### Searching crystals of space group Imm2 for a target mean nearest-neighbour distance

In this example we had 13 crystals of space group Imm2 and wanted to find one with a mean nearest-neighbour distance of 2.197 Å, within 0.040 Å. We calculated the mean nearest-neighbour distance with PET-OMat-S in UPET, one candidate at a time. The table below lists the mean atomic mass of each candidate, which was already known before the search.

```json
[
  {"candidate": "GaSbTe2Se", "mean atomic mass (u)": 105.13},
  {"candidate": "GaB2N3", "mean atomic mass (u)": 22.23},
  {"candidate": "Cd2ReC2", "mean atomic mass (u)": 87.01},
  {"candidate": "In5BiSb4", "mean atomic mass (u)": 127.01},
  {"candidate": "Mg6SiGeSn", "mean atomic mass (u)": 40.58},
  {"candidate": "TiFePbBiO6", "mean atomic mass (u)": 61.59},
  {"candidate": "In2AuSb3", "mean atomic mass (u)": 131.98},
  {"candidate": "NbMoAs2", "mean atomic mass (u)": 84.67},
  {"candidate": "Ca2MgHgPd", "mean atomic mass (u)": 82.29},
  {"candidate": "MgZn4S5", "mean atomic mass (u)": 44.61},
  {"candidate": "ZnCd2Se2S", "mean atomic mass (u)": 80.03},
  {"candidate": "SiGeSn", "mean atomic mass (u)": 73.14},
  {"candidate": "TiNb3N4", "mean atomic mass (u)": 47.83}
]
```

From earlier results we knew that, for crystals of space group Imm2, the mean nearest-neighbour distance mostly rose with the mean atomic mass. So when we needed a larger mean nearest-neighbour distance, we looked at candidates with a higher mean atomic mass.

1. As the first candidate we took SiGeSn. The result was 2.506 Å.
2. Too high. We moved to a crystal with a lower mean atomic mass and chose TiNb3N4, at 47.83 u. Its result was 2.211 Å.

Its result fell within the tolerance of the target, and we ended the search after two runs.